Task: among 11 crystals that contain lanthanum, find one with a bulk modulus of 153.1 GPa, within 4.0 GPa. I compute one candidate at a time, using r2SCAN in the unnamed plane-wave code. Earlier calculations give the mean nearest-neighbour distance of each candidate:

| candidate | mean nearest-neighbour distance (Å) |
|---|---|
| LaNbSiGeO8 (I-4m2) | 1.78 |
| AcLa3 (Cu3Au type) | 3.81 |
| La2O3 (P-3m1) | 2.44 |
| LaZnSbO (P4/nmm) | 2.56 |
| LaAuSb2 (P4/nmm) | 3.03 |
| LaS (rock salt) | 2.94 |
| La2SnPbO2 (P4mm) | 2.64 |
| LaCu2 (P6/mmm) | 2.70 |
| LaIn2N3 (P-3m1) | 2.42 |
| LaPbO (P4/nmm) | 2.67 |
| LaGa3Rh (I4mm) | 2.62 |

Previous results for crystals that contain lanthanum link mean nearest-neighbour distance and bulk modulus. Those with a larger mean nearest-neighbour distance mostly have a lower bulk modulus, and I choose on that basis.

I start with LaS. Its bulk modulus comes out at 84.6 GPa.

Below target. The next choice is LaIn2N3, with a smaller mean nearest-neighbour distance of 2.42 Å, giving 154.0 GPa.

This is the crystal I was looking for.